Which pressure gives Ge2BiSb3Te8 (Cm) a mean nearest-neighbour distance of 2.948 Å? A deviation of up to 0.003 Å is accepted. The mean nearest-neighbour distance is calculated with PBE in GPAW. The choice of setting is limited to 0, 1.5, 3 and 4.5 GPa.

The first setting tried is 0 GPa. It yields 2.983 Å. The value so far is too high. Since pressure usually brings the atoms closer together, the next setting is 1.5 GPa. It gives 2.975 Å. The step helped but fell short. Continuing to 3 GPa gives 2.957 Å. That is closer, yet still short of the target. So we continue to 4.5 GPa and get 2.942 Å. Result of the search: no setting fits. 2.948 Å sits between the values for the neighbours 3 GPa and 4.5 GPa, and both are too far off. The nearer is 4.5 GPa, at 2.942 Å. Joining the two results by a straight line gives about 3.9 GPa.